One at a time, 10 crystals of two elements are calculated with PBE in VASP until one has a maximum zone-centre phonon frequency without LO shift of 193.0 cm⁻¹, within 10.0 cm⁻¹. Each candidate has a known mean nearest-neighbour distance from earlier calculations. They are as follows.

| candidate | mean nearest-neighbour distance (Å) |
|---|---|
| TiMo2 (I4/mmm) | 2.71 |
| MnSe (NiAs type) | 2.68 |
| MgAu3 (P6_3/mmc) | 2.90 |
| MgSi2 (CdI2 type) | 2.54 |
| Na2S (antifluorite) | 2.84 |
| ZrS2 (fluorite) | 2.71 |
| Cr2S3 (R-3) | 2.39 |
| MgS2 (P6_3/mmc) | 2.27 |
| MgO (wurtzite) | 1.99 |
| NiCu2 (I4/mmm) | 2.52 |

In earlier results for crystals of two elements, the maximum zone-centre phonon frequency without LO shift was mostly lower where the mean nearest-neighbour distance was larger. This rule, limited to crystals of two elements, informs the selection. The search starts with NiCu2, whose maximum zone-centre phonon frequency without LO shift comes out at 242.1 cm⁻¹. That is too high, so next comes a crystal with a larger mean nearest-neighbour distance: MnSe, at 2.68 Å. It gives 194.3 cm⁻¹. Having found the crystal that meets the target, the search stops after two runs.